## A target degree of spin polarisation near the Fermi level among crystals of three elements

This entry looks for a degree of spin polarisation near the Fermi level of 28 %, to within 3 %, among 11 crystals of three elements, calculating one candidate at a time with LDA in the unnamed plane-wave code. Earlier calculations already give the volume per atom of every candidate, listed below.

```
candidate                  volume per atom (Å³)
Mn3Ge2Pb (P6/mmm)                        15.238
BaFeO3 (cubic perovskite)                11.351
Mn4Co3Ni (P4/mmm)                        10.847
Mn2CoRu (Pmmm)                           11.225
MnAlCo2 (Heusler)                        10.767
Cr2SeO (P-4m2)                           14.695
TaVO4 (Cmmm)                             10.562
MnZnS2 (P4/mmm)                          14.870
Co5Pd2Pt (P3m1)                          11.908
FeNiPt2 (P4/mmm)                         12.832
BiFeO3 (R3c)                             10.910
```

Within crystals of three elements, earlier results mostly pair a larger volume per atom with a lower degree of spin polarisation near the Fermi level. The selection follows this.

Cr2SeO is calculated first and gives 40 %. With the value too high, Mn3Ge2Pb comes next for its larger volume per atom of 15.238 Å³, and it gives 4 %. The linear estimate from the last two results is a volume per atom of about 14.876 Å³. Of the crystals left, MnZnS2, at 14.870 Å³, is nearest, and it gives 29 %. Found it. This crystal meets the tolerance after three runs.